## Tuning the Fermi velocity of GePb (zinc blende) through the biaxial strain in the (110) plane

The task is to determine the biaxial strain in the (110) plane that brings the Fermi velocity of GePb (zinc blende) to 7.412 ×10⁵ m/s ± 0.020 ×10⁵ m/s, by calculations with PBE in VASP. Only the settings 0, +0.75, +1.5 and +2.25 % can be computed.

At 0 %, the starting point, the result is 7.884 ×10⁵ m/s. A value too high at the extreme setting leaves settings on one side only. Of these, +1.5 % comes next. Its result is 7.637 ×10⁵ m/s. By a linear estimate from the two most recent runs, the target lies at about +2.87 %. At +2.25 %, the nearest available setting, the result is 7.408 ×10⁵ m/s. With the target at 7.412 ×10⁵ m/s, the result falls within the tolerance. The search therefore stops.